Which biaxial strain in the (001) plane gives Zn5Te4Se (Imm2) a mean nearest-neighbour distance of 2.5798 Å? The tolerance is 0.0008 Å. Runs with PET-OMat-S+D3(BJ) in UPET settle this. Only the settings 0, +0.75, +1.5 and +2.25 % are available for runs.

Run one is at 0 %. It gives 2.5640 Å. The value so far is too low. It is known that stretching a crystal usually moves its atoms apart. The next setting is chosen on the side this points to. That setting is +1.5 %. It gives 2.5740 Å. A straight line through the two latest points reaches the target at roughly +2.37 %. The setting +2.25 % comes closest. The run there gives 2.5797 Å. The tolerance is met. The search is complete after three runs.

Table of runs, in order of calculation:

```json
[
  {"strain (%)": 0, "mean nearest-neighbour distance (Å)": 2.5640},
  {"strain (%)": 1.5, "mean nearest-neighbour distance (Å)": 2.5740},
  {"strain (%)": 2.25, "mean nearest-neighbour distance (Å)": 2.5797}
]
```